### Selecting from crystals that contain silicon by their minimum direct gaps

The task is to find, among 10 crystals that contain silicon, one whose minimum direct gap is 2.679 eV within 0.200 eV. Candidates are calculated one by one with mBJ, using VASP. Before these calculations, all structures were relaxed with r2SCAN. Each candidate's mean atomic mass is known beforehand and appears in the table below.

| candidate | structure | mean atomic mass (u) |
|---|---|---|
| Zn2SiGeP4 | Pc | 44 |
| Al2SiO5 | Cmcm | 20 |
| Cu2HgSiS4 | Pmn2_1 | 61 |
| BeAl2SiN4 | I-42m | 18 |
| Zr3Si3N8 | C2 | 34 |
| LuScSi2O7 | C2 | 35 |
| Si5Ge2SnC4 | R3 | 38 |
| Y4SiO8 | C2/m | 39 |
| Cd4SiSnO8 | P2/m | 52 |
| SiGe | zinc blende | 50 |

For crystals that contain silicon, earlier results link a higher mean atomic mass to a smaller minimum direct gap in most cases. The choice of the next candidate follows this rule.

The search starts with LuScSi2O7. Its minimum direct gap is 6.071 eV. The result lies above the target. The next candidate therefore has a higher mean atomic mass, namely Cd4SiSnO8 at 52 u, and gives 2.617 eV. That matches the target of 2.679 eV within the tolerance, so this is the crystal that was looked for.